Which of 10 crystals that contain molybdenum has a mean nearest-neighbour distance of 2.4740 Å, within 0.0070 Å? The mean nearest-neighbour distance is calculated for one candidate at a time with PBE+D3(BJ) in GPAW. The following table gives the mean atomic mass of every candidate, which is known in advance.

```
candidate,structure,mean atomic mass (u)
WMoS4,Pm,68.0
MoSeS,Cm,69.0
Mo2TeSeS2,Cm,77.1
MoPBr,P6_3mc,68.9
ReMoTe4,P-3m1,132.1
TaMo2SnS8,P-6m2,62.3
ReMo3Se2S6,P3m1,68.7
TaMo2SnSe8,P-6m2,93.6
W3MoSe8,P-6m2,106.6
Mo4Te4Se3S,P3m1,96.9
```

The choice of candidates is guided by earlier results for crystals that contain molybdenum: there, a higher mean atomic mass mostly comes with a larger mean nearest-neighbour distance.

1. For the first candidate, ReMo3Se2S6, the calculation gives 2.4187 Å.
2. Because the value is too low, the search turns to Mo2TeSeS2, which has a higher mean atomic mass (77.1 u). The calculation gives 2.4746 Å.

The search is complete after two runs, because this crystal matches the target within the tolerance.